# Finding the biaxial strain in the (001) plane at which ZrO2 (Pca2_1) reaches a target strain normal to the plane

For ZrO2 (Pca2_1), where does the strain normal to the plane hit 0.644 %, to within 0.060 %, as we vary the biaxial strain in the (001) plane? We find out with rigid-ion Morse in LAMMPS. Now, runs can be done at -1, -0.5, +0.5 and +1 %, but not at any other setting.

Beginning at +0.5 %, the result is -0.310 %. What we have so far is too low. Physics helps here: a crystal that is stretched in a plane usually gets thinner across it. Following that, the next setting is -0.5 %, and it gives 0.305 %. Drawing a straight line through the last two points puts the target near -1.05 %, so we go to -1 %, the closest available setting, and get 0.628 %. That is close enough, and with three runs made the search is finished.